Target: a volume per atom of 11.10 Å³ for MnNi3 (Cu3Au type), within 0.01 Å³. The setting varied is biaxial strain in the (001) plane, and each run is carried out with PBE in Quantum ESPRESSO 7.5. No intermediate settings are available, as runs are limited to -2.25, -1.5, -0.75 and 0 %.

We start at -0.75 %, which gives 11.26 Å³. Because stretching a crystal usually gives it more volume and the current value is too high, the workflow selects -2.25 % as the next setting. It returns 11.10 Å³. This meets the target of 11.10 Å³ within the tolerance, which concludes the search.